**Tuning the minimum direct gap of HfSiC2 (P6_3mc) by pressure**

Problem: for HfSiC2 (P6_3mc), which pressure brings the minimum direct gap to 1.727 eV within 0.006 eV? Each trial is an HSE06@PBE calculation in GPAW. Structures: relaxed with PBEsol before the calculations reported here. Only the settings 0, 2.5, 5, 7.5 and 10 GPa can be used for runs.

Run 1, at 0 GPa, gives 1.845 eV. Result of the first run: too high, at the end of the range. Hence the search continues on the one remaining side, with 5 GPa, which gives 1.788 eV.

A linear estimate gives about 10.4 GPa. The nearest setting that can be run is 10 GPa. It gives 1.727 eV. This lies within the tolerance, so the search ends after three runs.